# Matching a set volume per atom across crystals that contain aluminium

The target is a volume per atom of 15.03 Å³, within 0.60 Å³. The candidates are 10 crystals that contain aluminium. One candidate at a time is calculated with PBEsol in the unnamed plane-wave code. Already known for all candidates is the mean atomic mass. It appears in the table.

| candidate | structure | mean atomic mass (u) |
|---|---|---|
| AlNiRh | P3m1 | 63 |
| AlCu2Mo | P4/mmm | 63 |
| Al4Co3Ni | Im-3m | 43 |
| YSc3Al4In4N12 | P3m1 | 40 |
| Al2CoNi | P2_1 | 43 |
| AlGa3P2N2 | I4/mmm | 41 |
| Ti3Al2Mo3 | R32 | 61 |
| AlIn5As2P4 | Cm | 73 |
| Al2In3As5 | Imm2 | 77 |
| Al2CoAu | Heusler | 77 |

The choice of candidate follows a rule for crystals that contain aluminium. In earlier results, a higher mean atomic mass mostly came with a larger volume per atom.

The search starts with AlGa3P2N2. The result is 13.02 Å³.

The target is higher. Hence Al4Co3Ni is tried, whose mean atomic mass is higher at 43 u. Its value is 11.39 Å³.

The result for Al4Co3Ni moved away from the target. This runs against the rule of thumb. So the mean atomic mass is not all that counts. The search goes on. A result that is too low calls for a higher mean atomic mass. The candidate Ti3Al2Mo3 has 61 u. It yields 15.36 Å³.

This crystal is the one that was looked for.